Locating a prescribed substitution energy within selenium-doped crystals

Which of 14 selenium-doped crystals has a substitution energy of 4.6 eV, within 0.2 eV? The substitution energy is calculated with MACE-MPA-0 in MACE, one candidate at a time. Previous calculations provide the following distance to the site's neighbours for the candidates.

```
candidate  crystal structure                             defect  mean distance to neighbours (Å)
Ge3N4                  I-43d         Se-doped, cell of 28 atoms                            2.363
ScInN2                P4/mmm         Se-doped, cell of 32 atoms                            2.532
Ac2BrClO2               P4mm         Se-doped, cell of 24 atoms                            3.721
InCuO2                  R-3m         Se-doped, cell of 28 atoms                            2.133
LiTaO3                   R3c         Se-doped, cell of 40 atoms                            2.454
RbYSO                   Pmm2         Se-doped, cell of 32 atoms                            2.743
AlGa4N5                  I-4         Se-doped, cell of 30 atoms                            2.342
ScAlN2                  P3m1         Se-doped, cell of 36 atoms                            2.478
SiC                   P6_3mc         Se-doped, cell of 48 atoms                            1.964
TiO2                    Pnma         Se-doped, cell of 24 atoms                            2.465
SbS2                       –  Se-doped, sheet, cell of 30 atoms                            2.591
Ge4P2BrCl                  –  Se-doped, sheet, cell of 32 atoms                            2.484
Y2Si2O7               P2_1/m         Se-doped, cell of 44 atoms                            2.205
AlB2Sb2As               P3m1         Se-doped, cell of 24 atoms                            2.298
```

Among selenium-doped crystals, a larger distance to the site's neighbours has mostly gone with a lower substitution energy in earlier results. The search uses this as a guide.

Run 1: Se-doped ScInN2, with a substitution energy of 2.0 eV.

The value is too low. The candidate Se-doped SiC has a smaller distance to the site's neighbours, 1.964 Å, and its result is 4.7 eV.

The crystal meets the criterion, so no further candidate is needed. Total: two runs.